### Adjusting the pressure to obtain the required mean nearest-neighbour distance in TaNbC2 (P-6m2)

Using VASP with HSE06, a series of runs is made to locate the pressure at which the mean nearest-neighbour distance of TaNbC2 (P-6m2) matches 2.1835 Å to within 0.0020 Å. Calculations can be run only at the following settings: 0, 5, 10 and 20 GPa.

The search begins at 0 GPa, where the value is 2.2231 Å.

It is known that pressure usually brings the atoms closer together. With the present value too high, the search therefore moves to 10 GPa, which returns 2.2028 Å.

The last two points, joined by a straight line, meet the target at around 19.5 GPa. Taking the nearest available setting, 20 GPa, the result is 2.1846 Å.

With this the target of 2.1835 Å is met to within tolerance, and no further runs are needed.